With PBEsol in Quantum ESPRESSO, the maximum atomic spin moment of 13 crystals that contain manganese is calculated in turn to find one within 0.090 μB of 2.602 μB.

Known values of volume per atom from earlier calculations:

```
candidate    structure  volume per atom (Å³)
MnCrB8            C2/m                  7.23
MnCuP            P-62m                 11.35
MgMn         CsCl type                 16.38
MnFe3NiPd           Pm                 11.62
MgMn4O8           R-3m                 10.32
MnB           I4_1/amd                  8.02
MnFe3Co2Pt2       Pmmm                 12.35
MnFeNi2P2       Pmn2_1                 10.65
MnCrN2F2          Cmmm                 11.09
Mn2CoNi         P4/mmm                 11.51
MnCr2P3          P-3m1                 11.90
MnNi6Pt5        P4/mmm                 12.63
MnCdSe2           C2/m                 20.74
```

Earlier results for crystals that contain manganese show that those with a larger volume per atom mostly have a larger maximum atomic spin moment. This guides the choice.

For MnNi6Pt5, the first candidate, the maximum atomic spin moment is 3.269 μB. This is more than the target, which points toward a smaller volume per atom. MnFeNi2P2, with 10.65 Å³, gives 1.798 μB. The last two results, joined by a straight line, suggest a volume per atom of about 11.73 Å³. Among the rest, MnFe3NiPd (11.62 Å³) is nearest. It gives 2.568 μB. The search therefore ends here with the crystal sought.